## On the elastic constant C13 of crystals of space group P3m1 that contain phosphorus and the search for a target value

To identify which of 15 crystals of space group P3m1 that contain phosphorus has an elastic constant C13 of 37.4 GPa within 2.0 GPa, we compute the elastic constant C13 of individual candidates sequentially with PBEsol in the unnamed code.

For each candidate, the volume per atom has been determined in earlier calculations. These values are collected below.

| candidate | volume per atom (Å³) |
|---|---|
| GaBP2 | 15.57 |
| Al2InAsP2 | 22.82 |
| AlGa5As2P4 | 21.23 |
| Al2BiP | 25.65 |
| Al2InSbP2 | 24.76 |
| AlIn2Sb2P | 29.53 |
| Ga3AsPN | 17.88 |
| Al4PN3 | 12.48 |
| In6PN5 | 16.86 |
| Al6Sb2AsP3 | 23.54 |
| AlIn3P3N | 21.49 |
| MgGePN | 16.73 |
| In2SbP | 29.80 |
| Al4SbAs2P | 23.66 |
| Al2Ga4Sb3P3 | 24.37 |

Among crystals of space group P3m1 that contain phosphorus, previous calculations indicate that a larger volume per atom generally accompanies a lower elastic constant C13, and the selection is made accordingly. We begin with In2SbP, for which the elastic constant C13 comes out as 29.9 GPa. The value lies below the target. The next candidate, AlIn2Sb2P, has a smaller volume per atom of 29.53 Å³ and gives 29.6 GPa. Contrary to the rule of thumb, AlIn2Sb2P moved the result away from the target. Evidently the volume per atom does not account for everything, and the search goes on. With the result too low, Al2BiP is selected for its smaller volume per atom (25.65 Å³). Its calculated value is 31.3 GPa. With the result too low, Al2Ga4Sb3P3 is selected for its smaller volume per atom (24.37 Å³). Its calculated value is 29.9 GPa. For Al2Ga4Sb3P3, the value departed from the target against expectation, so the volume per atom alone does not determine the outcome. The search proceeds nonetheless. With the result too low, Al2InAsP2 is selected for its smaller volume per atom (22.82 Å³). Its calculated value is 41.0 GPa. A straight line through the last two results places the target at a volume per atom of about 23.32 Å³. Among the remaining candidates, Al6Sb2AsP3 (23.54 Å³) comes closest and gives 37.5 GPa. This crystal is therefore the one sought, and the search ends after six runs.